## Screening of films that contain magnesium for a specified surface energy

The aim was to find, among 11 films that contain magnesium, a crystal whose surface energy equals 0.56 J/m² to within 0.08 J/m². Each candidate was calculated in turn using PET-OMAD-S+D3(BJ) in UPET.

Values of mean nearest-neighbour distance for each candidate, taken from earlier calculations, are listed below.

| candidate | crystal structure | film | mean nearest-neighbour distance (Å) |
|---|---|---|---|
| MgTe(11-20) | wurtzite | 6.9 Å | 2.724 |
| MgZn3O4(010) | Cm | 4.9 Å | 1.893 |
| MgS(001) | rock salt | 10.4 Å | 2.526 |
| Mg5SeS4(11-20) | R3m | 6.0 Å | 2.390 |
| MgCdTe2(110) | I-42d | 11.4 Å | 2.737 |
| Sr2MgB2S6(100) | C2/m | 9.7 Å | 2.079 |
| Mg3ZnO4(010) | C2/m | 6.0 Å | 1.997 |
| MgZnCd2S4(010) | Cm | 10.0 Å | 2.364 |
| Mg4CdS5(100) | I-4m2 | 8.1 Å | 2.390 |
| MgO(110) | rock salt | 4.5 Å | 2.054 |
| MgZnSeS(11-20) | R3m | 8.0 Å | 2.329 |

Among films that contain magnesium, earlier results show that a larger mean nearest-neighbour distance generally goes with a lower surface energy. This trend guided the choice of candidates.

For the first candidate, Sr2MgB2S6(100), the calculation gave 0.74 J/m². The result lies above the target. The next candidate, MgZnCd2S4(010), has a larger mean nearest-neighbour distance (2.364 Å) and gave 0.66 J/m². Fitting a straight line to the last two results suggests a mean nearest-neighbour distance of roughly 2.720 Å. MgTe(11-20), at 2.724 Å, is the closest of the candidates left and gave 0.53 J/m². This crystal thus satisfies the target of 0.56 J/m² and concludes the search.